## Finding the share of P replaced by As that gives B2PN (P3m1) a chosen lattice parameter c

The question: at which share of P replaced by As does the lattice parameter c of B2PN (P3m1) reach 4.91 Å, within 0.01 Å? Calculations with PBE in VASP answer it. Only the settings 0, 33.3, 66.7 and 100 % are open to us.

First run: at 100 %, the result is 5.03 Å. The search starts at the edge of the range of settings. That first value is already too high. So every remaining candidate lies on one side. Next comes 33.3 %. The result is 4.93 Å.

The last step went the right way but not far enough. So the next run is at 0 %, further on. It gives 4.87 Å. The search ends without a match. Settings 0 % and 33.3 % sit next to each other. Their results enclose 4.91 Å. Neither is close enough. The best run is 33.3 %, giving 4.93 Å. A linear estimate places the target at about 22 %.